### Target mean nearest-neighbour distance for Sb4Se3S3 (single layer), varying the biaxial strain in its plane

For Sb4Se3S3 (single layer), the biaxial strain in its plane is varied until the mean nearest-neighbour distance is 2.623 Å within 0.002 Å. Each run is a PBEsol calculation in VASP. We can run at -1, 0, +1 and +2 %, nothing in between.

Starting at -1 %: 2.583 Å. Next run: 0 %, chosen because the value is too low and stretching a crystal usually moves its atoms apart. It gives 2.586 Å. Moving further in the same direction, to +1 %, gives 2.591 Å. Right direction, but too short a step. Going further, to +2 %, gives 2.623 Å. Close enough to 2.623 Å, and the search stops here.

All runs above, in order of execution:

```
strain (%),mean nearest-neighbour distance (Å)
-1,2.583
0,2.586
1,2.591
2,2.623
```